The volume per atom of SrTiO3 (cubic perovskite) depends on the biaxial strain in the (001) plane. We look for the biaxial strain in the (001) plane that gives 11.36 Å³, within 0.03 Å³. For this we run LDA calculations in VASP 6.6.1. Only a fixed set of settings is available. These are -2, -1, 0, +1 and +2 %.

The first run is at 0 %. It gives 11.52 Å³. The result so far is too high. We know that stretching a crystal usually gives it more volume. So the next run uses −2 %. It gives 11.20 Å³. A linear estimate from the last two runs points to about −1.0 %. We take the nearest setting, −1 %. The result is 11.35 Å³. This value is close enough to the target. No further runs are needed.